**Worked example: choosing from crystals that contain phosphorus by band gap**

Worked exercise: from a list of 10 crystals that contain phosphorus, identify one with a band gap of 0.91 eV, give or take 0.06 eV. The calculations use PBE in Quantum ESPRESSO 7.5 and are done one by one. Before these calculations were made, each structure was relaxed using PBEsol.

We start from the following table, which gives the known mean atomic mass of each candidate.

\begin{tabular}{lrr}
\hline
candidate & structure & mean atomic mass (u) \\
\hline
InBP2 & R3m & 47 \\
AuAsP2S7 & C2 & 51 \\
ZrZn4Bi2P2 & P4/mmm & 93 \\
ScGaP2O8 & P-4 & 25 \\
CdPdP4 & Pc & 57 \\
Hg2PbP2 & Cmcm & 134 \\
AlGa3P4 & P-43m & 45 \\
BaCd2SbP & P3m1 & 103 \\
InP & wurtzite & 73 \\
CaZn2P2 & P-3m1 & 47 \\
\hline
\end{tabular}

Previous results for crystals that contain phosphorus suggest that a higher mean atomic mass generally accompanies a smaller band gap. The choice of candidate is guided by this.

The search opens with CdPdP4, which gives 0.18 eV.

The result is below the target. The next candidate should have a lower mean atomic mass, and AlGa3P4, at 45 u, gives 1.61 eV.

The straight line through the last pair of results reaches the target at a mean atomic mass of about 51 u. We therefore take AuAsP2S7, whose mean atomic mass is 51 u, and find 0.92 eV.

That matches the target of 0.91 eV, so this crystal is the one sought.